Search for the biaxial strain in the (001) plane that sets the in-plane stress of CdP2 (Pna2_1)

This section searches for the biaxial strain in the (001) plane that gives CdP2 (Pna2_1) an in-plane stress of -2.29 GPa, with a tolerance of 0.20 GPa. All runs use PET-OMat-S, as implemented in UPET. Calculations are available only at -2.4, -1.2, +1.2 and +2.4 %.

The first run, at -1.2 %, gives -1.14 GPa.

The value so far is too high. Since more stretching needs more tensile stress, the next setting is -2.4 %, which gives -2.36 GPa.

With this result inside the tolerance, the search is complete after two runs.